Strain along [1-100] under uniaxial stress needed to reach a target transverse strain in GeTe (R3m)

At which strain along [1-100] under uniaxial stress does the transverse strain of GeTe (R3m) reach 0.20 %, within 0.04 %? This is answered here by calculations with MACE-MPA-0 in MACE. Calculations are available only at the following settings: -1, -0.5, +0.5 and +1 %.

The first run, at −1 %, gives 0.39 %. The value so far is too high. Since a crystal that is stretched in one direction usually shrinks across it, the next setting to try is +0.5 %, which gives −0.19 %.

Drawing a straight line through the last two points gives about −0.51 % for the target. The nearest setting we can use is −0.5 %. It gives 0.19 %. This is close enough to 0.20 % to stop, after three runs in total.